For Si (P6_3/mmc), the ionisation energy depends on the thickness of a hydrogen-capped film with (11-20) faces. The aim is to find the setting that gives 4.537 eV within a tolerance of 0.050 eV, and PBE calculations in GPAW 26.7.0 are used for this. The crystal structures had been relaxed with PBEsol before these calculations were made. Only a limited set of settings is available for the calculations, namely 3.8, 7.7, 11.5 and 15.3 Å.

At 7.7 Å, the calculation yields 4.926 eV.

The value exceeds the target, but one run does not show which way to go. A further run at 15.3 Å is made, and 4.526 eV is obtained.

This is within the tolerance, and the search is ended.